## Finding the biaxial strain in the (001) plane at which TeH4C9N2 (C2/m) reaches a chosen volume per atom

Suppose we need TeH4C9N2 (C2/m) with a volume per atom of 10.99 Å³, within 0.03 Å³. Which biaxial strain in the (001) plane achieves this? Calculations with rVV10 in the unnamed code will tell. Calculations are available only at the following settings: -2, -1, 0, +1 and +2 %.

We begin at +2 % and obtain 11.28 Å³. Recall that stretching a crystal usually gives it more volume. The value so far being too high, the next run takes +1 %, and the result is 11.14 Å³.

Drawing a straight line through the last two points gives an estimate of about -0.1 %. We run the nearest setting, 0 %, and get 11.00 Å³. Since this result is within the tolerance of the target, no further run is needed.